A crystal with a set formation energy, sought among crystals of three elements

Target: a formation energy of 0.42 eV/atom, within 0.10 eV/atom, among 10 crystals of three elements. Each candidate is calculated in turn with PBE in VASP.

Each candidate's mean atomic mass is known from the start. The values are as follows.

```
candidate	structure	mean atomic mass (u)
Na3VO4	I-42m	23.0
RbTaO3	P4mm	62.9
ErFe10Si2	Immm	60.1
TaNb2Bi3	Cm	165.6
HfFe2O4	spinel	50.6
MgSiO3	C2/c	20.1
KNbS3	R3m	45.6
ZrPtSi2	Pmma	85.6
Cd3Pt3Sn2	Pmm2	145.0
TaSi5C6	P3m1	32.8
```

Previous results for crystals of three elements indicate that a higher mean atomic mass mostly comes with a higher formation energy. Candidates were chosen with this in mind. RbTaO3 is calculated first. Its formation energy comes out as -2.58 eV/atom. Since the last value falls short of the target, a candidate with a higher mean atomic mass is chosen. TaNb2Bi3 (165.6 u) gives 0.39 eV/atom. This crystal matches the target, so the search is stopped. Total: two runs.